The aim of this search is to find the biaxial strain in the (010) plane at which the minimum direct gap of TaNbO5 (Pmn2_1) reaches 2.655 eV, within 0.020 eV. Each setting is checked by a calculation with PBE in CP2K 2026.2. Structural relaxation was carried out earlier with PBEsol, and the relaxed structures served as input for these calculations. Runs are possible only at the following settings: -1.5, -0.75, 0, +0.75 and +1.5 %.

The first run, at 0 %, gives 2.834 eV. As the result is too high and the direction of change is not yet known, the workflow tries +0.75 % next and obtains 2.739 eV. A linear estimate based on the last two runs gives about +1.41 %, and the run at the nearest available setting, +1.5 %, results in 2.653 eV. The result is within the tolerance, so the workflow accepts it and stops the search.